The question here is which of 9 films that contain germanium has an ionisation energy of 4.788 eV, within 0.100 eV. The ionisation energy is calculated with r2SCAN in VASP, one candidate at a time.

We already have the band gap of every candidate from earlier calculations. These values are:

```json
[
  {"candidate": "Ge2Sn(100)", "crystal structure": "C2/m", "film": "6.3 Å, H-capped", "band gap (eV)": 1.0},
  {"candidate": "BaLi2GeS4(100)", "crystal structure": "I-42m", "film": "13.4 Å", "band gap (eV)": 2.6},
  {"candidate": "HfGeO4(010)", "crystal structure": "Cmmm", "film": "6.6 Å", "band gap (eV)": 2.7},
  {"candidate": "ZrGeO4(001)", "crystal structure": "I4_1/a", "film": "7.9 Å", "band gap (eV)": 4.5},
  {"candidate": "Ge3C2(110)", "crystal structure": "Imm2", "film": "8.1 Å", "band gap (eV)": 0.2},
  {"candidate": "SiGeO4(100)", "crystal structure": "Cmmm", "film": "6.1 Å", "band gap (eV)": 4.0},
  {"candidate": "LiGe2N3(110)", "crystal structure": "Cmc2_1", "film": "14.3 Å", "band gap (eV)": 3.0},
  {"candidate": "Si2GeSnC2(010)", "crystal structure": "Cm", "film": "3.4 Å", "band gap (eV)": 1.6},
  {"candidate": "LaTaSiGeO8(100)", "crystal structure": "I-4m2", "film": "6.9 Å", "band gap (eV)": 3.4}
]
```

Among films that contain germanium, a larger band gap has mostly gone with a higher ionisation energy in earlier results. We use this to pick the next candidate.

1. The search begins with ZrGeO4(001), and the result is 7.826 eV.
2. The result lies above the target, so the search moves to a smaller band gap. Si2GeSnC2(010), at 1.6 eV, gives 5.185 eV.
3. The last two results, joined by a straight line, suggest a band gap of about 1.2 eV. Among those left, Ge2Sn(100) (1.0 eV) is closest. The result is 4.777 eV.

The search therefore ends with this crystal.